## Selecting one of the crystals of three elements by its minimum direct gap

This search goes through 10 crystals of three elements to find a minimum direct gap of 3.94 eV within 0.10 eV. The calculations use PBEsol in GPAW 26.7.0, one candidate at a time. For all candidates, the mean atomic mass is known in advance, as listed below.

```json
[
  {"candidate": "Zn3HgS4 (Cm)", "mean atomic mass (u)": 66},
  {"candidate": "TiGeC2 (P3m1)", "mean atomic mass (u)": 36},
  {"candidate": "Si3TeO8 (C2)", "mean atomic mass (u)": 28},
  {"candidate": "AlBAs2 (R3m)", "mean atomic mass (u)": 47},
  {"candidate": "HfSi3O8 (Cmmm)", "mean atomic mass (u)": 33},
  {"candidate": "CaPb2O5 (C2/c)", "mean atomic mass (u)": 67},
  {"candidate": "WMoO6 (P42_12)", "mean atomic mass (u)": 47},
  {"candidate": "ScCu3S3 (R-3)", "mean atomic mass (u)": 47},
  {"candidate": "AuSbO2 (P3m1)", "mean atomic mass (u)": 88},
  {"candidate": "CaAs2O6 (P-31m)", "mean atomic mass (u)": 32}
]
```

Among crystals of three elements, a higher mean atomic mass mostly goes with a smaller minimum direct gap. This is known from earlier results. We use it to choose the next candidate.

The first calculation, for ScCu3S3, gives 1.11 eV. The result is below the target. A lower mean atomic mass is chosen next: Si3TeO8, with 28 u, which gives 3.89 eV. This crystal is the one that was sought. Its value matches the target of 3.94 eV within the tolerance.